Dependence of the volume per atom of MnFeNi9Pt (Amm2) on strain along [100] under uniaxial stress

At which strain along [100] under uniaxial stress does the volume per atom of MnFeNi9Pt (Amm2) reach 11.21 Å³, within 0.01 Å³? PBEsol calculations in Quantum ESPRESSO are used to find out. Runs are available only at 0, +1.5, +3 and +4.5 %.

We begin at 0 % and obtain 11.06 Å³. The current value is too low, and stretching a crystal usually gives it more volume. This points to +1.5 % as the next setting. It gives 11.10 Å³. From the last two runs, a straight line places the target at roughly +5.6 %, so the nearest available setting, +4.5 %, is run next and gives 11.21 Å³. This meets the target of 11.21 Å³ within the allowed deviation. No further runs are needed.